The biaxial strain in the (001) plane at which C (diamond) attains a prescribed volume per atom

This section determines, by calculation with LCBOP in LAMMPS, the biaxial strain in the (001) plane that gives C (diamond) a volume per atom of 5.522 Å³ to within 0.007 Å³. At settings other than -1.5, -1, -0.5 and 0 %, no runs could be done.

The search begins at 0 %, where the result is 5.665 Å³. The current result is too high, and stretching a crystal usually gives it more volume. This fixes the side on which the next setting is chosen. At -0.5 % the calculation gives 5.615 Å³. Drawing a straight line through the two most recent results gives an estimate of about -1.43 %. At the nearest available setting, -1.5 %, the value is 5.523 Å³. The deviation from the target is now within the tolerance, and the search is concluded.